## Pressure and the mean nearest-neighbour distance of Co3Pt (Cu3Au type)

This search determines the pressure that brings the mean nearest-neighbour distance of Co3Pt (Cu3Au type) to 2.4987 Å (tolerance 0.0030 Å). Each run is a PBEsol calculation in GPAW. Runs are available only at 0, 5, 10, 15 and 20 GPa.

Run 1 at 10 GPa: 2.5239 Å.
The last result is too high. Given that pressure usually brings the atoms closer together, the search continues with 15 GPa. The result there is 2.5098 Å.
The last two results, joined by a straight line, point to about 18.9 GPa. We run the nearest available setting, 20 GPa, and obtain 2.4966 Å.
Result: 20 GPa, with 2.4966 Å, meets the target of 2.4987 Å.